### Which of the crystals with the Heusler structure has the wanted Young's modulus

The task is to find which of 11 crystals with the Heusler structure has a Young's modulus of 58.25 GPa, within 7.00 GPa. The Young's modulus is calculated for one candidate at a time, with PET-OMAD-S in UPET 0.3.1. The following table gives the volume per atom of every candidate, as found in earlier calculations.

| candidate | volume per atom (Å³) |
|---|---|
| HfZnAu2 | 17.1 |
| LiGa2Ru | 13.4 |
| Al2CoCu | 12.0 |
| HfGaNi2 | 13.5 |
| AlGaRu2 | 13.2 |
| AlGaCo2 | 11.3 |
| ZrZnAg2 | 17.2 |
| Y2AgAu | 22.5 |
| Li2AgSn | 16.4 |
| TiNbMo2 | 15.8 |
| TaInNi2 | 14.2 |

Within crystals with the Heusler structure, those with a larger volume per atom have in earlier results mostly shown a lower Young's modulus, so the volume per atom serves as a guide when choosing among the candidates.

For the first candidate, HfZnAu2, the calculation gives 66.78 GPa. Since the result is above the target, we turn to a crystal with a larger volume per atom, namely ZrZnAg2 (17.2 Å³). It gives 60.28 GPa. This is the crystal we were looking for, so the search ends here after two runs.